### Search among crystals that contain magnesium for a given elastic constant C11

The target was an elastic constant C11 of 210 GPa, within 6 GPa, among 9 crystals that contain magnesium. Each candidate was calculated separately with MACE-MPA-0 in MACE. The mean nearest-neighbour distance of each candidate was known from earlier calculations and is listed in the table below.

| candidate | structure | mean nearest-neighbour distance (Å) |
|---|---|---|
| Mg4SiSnO8 | F-43m | 1.89 |
| MgGeSn2O6 | R3 | 2.11 |
| MgSe | rock salt | 2.75 |
| MgZn4O5 | I-4m2 | 2.00 |
| Mg4TeS3 | P3m1 | 2.52 |
| Mg4SiSn3N8 | P3m1 | 1.96 |
| MgZn2Se3 | P-3m1 | 2.69 |
| Mg2MnIn | Heusler | 2.96 |
| Mg3Mn2Ni | P4/mmm | 2.76 |

Since earlier results for crystals that contain magnesium had mostly paired a larger mean nearest-neighbour distance with a lower elastic constant C11, this relation was used to pick the next candidate. Mg4SiSn3N8 was calculated first and gave 217 GPa. Since the value was above the target, the search moved to a larger mean nearest-neighbour distance with MgZn4O5, at 2.00 Å, which gave 204 GPa. With this result, the crystal that had been sought was found after two runs.